**N (Pa-3): setting the band gap by way of the strain along [110] under uniaxial stress**

The question here is at which strain along [110] under uniaxial stress the band gap of N (Pa-3) reaches 8.555 eV, within 0.008 eV, and we answer it with TASK calculations in VASP 6.6.1. Before any of this, the structures had been relaxed with a different method, rev-vdW-DF2. Keep in mind, though, that runs are possible at -3.6, -2.4, -1.2 and 0 % and nowhere in between.

We start at 0 %, which gives 8.570 eV.

The first run lay at the limit of the available settings, and its value is too high. Of the settings left, −2.4 % is taken next. The result is 8.462 eV.

With the target bracketed by −2.4 % and 0 %, −1.2 % is the natural next setting. It gives 8.530 eV.

No available setting reaches the target. Between −1.2 % and 0 %, which are neighbours, the results straddle 8.555 eV without either landing within the tolerance. The closer result belongs to 0 %, at 8.570 eV, and if we draw a straight line between the two points, the target falls at about −0.5 %.